**Picking one of the crystals of space group I-4m2 by its volume per atom**

The question was which of 12 crystals of space group I-4m2 had a volume per atom of 8.0 Å³, within 0.8 Å³. We calculated the volume per atom one candidate at a time, with PBEsol in VASP 6.6.1.

We already had the mean atomic mass of all candidates. Here it is.

| candidate | mean atomic mass (u) |
|---|---|
| V3W2C5 | 58.06 |
| B7SbN6 | 20.11 |
| W2Si3C5 | 51.20 |
| SnBiSbSe4 | 109.33 |
| HfSeSN2 | 63.51 |
| Ge3SnPb2 | 125.17 |
| KCdCuS2 | 55.83 |
| SnBi2Te4 | 149.58 |
| BaFeCoAs2 | 80.39 |
| Lu2TaNbO8 | 62.65 |
| MgZn2Te3 | 89.64 |
| Si9Ge | 32.54 |

For crystals of space group I-4m2, earlier data linked mean atomic mass and volume per atom. A higher mean atomic mass mostly came with a larger volume per atom. That guided which candidate we tried. The search began with HfSeSN2, which gave 15.4 Å³. Above the target. A crystal with a lower mean atomic mass was needed. We took Si9Ge (32.54 u), which gave 20.3 Å³. Si9Ge moved the result away from the target, contrary to the rule. Other things besides mean atomic mass mattered. The search went on. To bring the value down, B7SbN6 is chosen for its lower mean atomic mass of 20.11 u. It yields 7.5 Å³. This crystal met the target of 8.0 Å³. The search ended.